Which pressure gives Al2GaInN4 (I-4) a maximum zone-centre phonon frequency without LO shift of 733.28 cm⁻¹, within 3.00 cm⁻¹? This is determined with PBEsol in the unnamed plane-wave code. The settings open to calculation are 0, 2.5, 5, 7.5 and 10 GPa, and no others.

A first run at 0 GPa yields 703.98 cm⁻¹. Because the first run, at the end of the range, already came out too low, the search moves to the remaining side and continues with 2.5 GPa: 718.42 cm⁻¹. A straight line through the last two runs reaches the target at about 5.1 GPa. The nearest available setting, 5 GPa, gives 732.35 cm⁻¹. This meets the target within the tolerance. The search ends after three runs.